Finding the share of Mg replaced by Cd that gives MgCN2 (R-3m) a target mean nearest-neighbour distance

We want to find the share of Mg replaced by Cd that brings the mean nearest-neighbour distance of MgCN2 (R-3m) to 1.482 Å, give or take 0.002 Å, using PET-MAD-S 1.6 in UPET. Runs can be done at 0, 33.3, 66.7 and 100 %, but not at any setting in between or beyond.

A first calculation at 100 % yields 1.513 Å. The first run used the setting at one end of the range, and its value came out too high. That leaves only settings on one side, so the next run uses 33.3 %. It gives 1.483 Å. That is close enough to the target of 1.482 Å, so the search ends after two runs.